For AlIn5As2P4 (Cm), we look for the biaxial strain in the (001) plane that gives a band gap of 0.380 eV within 0.030 eV. The band gap is calculated with PBE+D3(BJ), using CP2K. The structures used here are not relaxed with the same method. They were relaxed earlier with PBEsol. For this question, the set of allowed settings is fixed: 0, +1, +2 and +3 %.

Starting at 0 %, the calculation gives 0.516 eV. The result of the first run, made at the edge of the range of settings, was above the target. This leaves settings on one side only. Of these, +2 % is run next, with the result 0.312 eV.

A straight line through the last two runs reaches the target at about +1.3 %. The nearest available setting is +1 %, and it gives 0.442 eV. The target of 0.380 eV lies between the results of +1 % and +2 %. These two settings are neighbours, so there is nothing left to try between them, and neither result is within the tolerance. The closer result belongs to +1 %, at 0.442 eV. By linear interpolation, the target would be reached at about +1.5 %.